Choice of biaxial strain in the (001) plane for a target band gap in Mg3Zn2Cd3O8 (Pmm2)

The task in this entry is to find the biaxial strain in the (001) plane at which the band gap of Mg3Zn2Cd3O8 (Pmm2) comes to 1.81 eV, with a tolerance of 0.01 eV. I use LAK in VASP 6.6.1. The structures used here had been relaxed beforehand with r2SCAN, not with the method of the calculations themselves. The available settings are limited to -3, -1.5, 0, +1.5 and +3 %. No other settings can be run.

At 0 % the result is 1.77 eV. That is too low, and one run does not show which way to go, so I make a second run at -1.5 %. It gives 1.81 eV. The result falls inside the tolerance, and I stop the search at this point.